## YAlO3 (R32): the pressure required for a prescribed lattice parameter a

For YAlO3 (R32), we searched for the pressure yielding a lattice parameter a of 5.323 Å within 0.002 Å, with each run calculated at the PBEsol level in the unnamed plane-wave code. Runs can be carried out only at 0, 2, 4, 6 and 8 GPa, with no intermediate settings.

A first calculation at 0 GPa gives a value of 5.335 Å. So far the value is too high. It is known that pressure usually shortens the lattice parameters, and the search therefore continues with 2 GPa, for which we obtain 5.322 Å. The result lies close enough to 5.323 Å to fall within the tolerance, and no further runs are needed. An exact value of 5.323 Å would correspond, by interpolation, to about 1.85 GPa.